Among 8 films with (110) faces, a crystal with a maximum atomic spin moment of 0.748 μB within 0.030 μB is sought. The maximum atomic spin moment is calculated for one candidate at a time, with LDA (VWN) in FLEUR MaX-R8.1. Before these calculations, the structures were relaxed with PBE. Listed below is the density of states near the Fermi level of every candidate, as known from earlier calculations.

```
candidate	crystal structure	film	DOS within 0.2 eV of the Fermi level (states/eV per atom)
FeCo(110)	CsCl type	12.1 Å	0.748
NiPt(110)	P4/mmm	7.7 Å	1.770
FeRu(110)	CsCl type	10.5 Å	1.503
MnBiSb3(110)	–	8 Å, Bi at the surface	0.660
MnFeNi2(110)	Pmmm	8.3 Å	0.882
Fe2NiRu(110)	P4/mmm	8.4 Å	1.617
MnAlAu2(110)	Heusler	6.8 Å	0.508
MnSb4(110)	–	8 Å, Sb at the surface	0.595
```

Earlier results for films with (110) faces show that those with a higher density of states near the Fermi level mostly have a smaller maximum atomic spin moment. For films with (110) faces, this is used to guide the choice.

The maximum atomic spin moment of Fe2NiRu(110), taken first, comes out as 2.799 μB.

As the last value lies above the target, NiPt(110), with a higher density of states near the Fermi level of 1.770 states/eV per atom, follows. It yields 0.743 μB.

The crystal sought is thereby found, and no further candidates are examined.